This section determines, by HSE06 calculations in the unnamed plane-wave code, the thickness of a film with (100) faces for which the band gap of Cd2SiSnP4 (I-4) is 1.496 eV, within 0.006 eV. The setting can take only the values 5.8, 8.6, 11.5 and 14.4 Å, and no others are available for calculation.

Starting at 14.4 Å, the calculation gives 1.556 eV. At the limit of the range the value obtained was higher than required. The search therefore moves inward to 8.6 Å, for which the calculation gives 1.448 eV. The target is enclosed by the runs at 8.6 Å and 14.4 Å. The setting 11.5 Å lies between them and gives 1.494 eV. The run at 11.5 Å gives 1.494 eV, which meets the target. In total, three runs were made.